**Finding the biaxial strain in the (001) plane that sets the volume per atom of SnPb2SeS2 (I4/mmm)**

We wish to know the biaxial strain in the (001) plane at which the volume per atom of SnPb2SeS2 (I4/mmm) comes to 26.17 Å³, give or take 0.05 Å³. Calculations with PBEsol, carried out in VASP 6.6.1, will settle the question. We are restricted to the settings -0.75, 0, +0.75 and +1.5 %, since runs are possible at these and at no others.

The opening run is made at 0 %, and it returns 25.82 Å³.

As the current value is too low and stretching a crystal usually gives it more volume, the search moves to +0.75 %. This gives 26.17 Å³.

That result is close enough to the target of 26.17 Å³, and the search ends after two runs.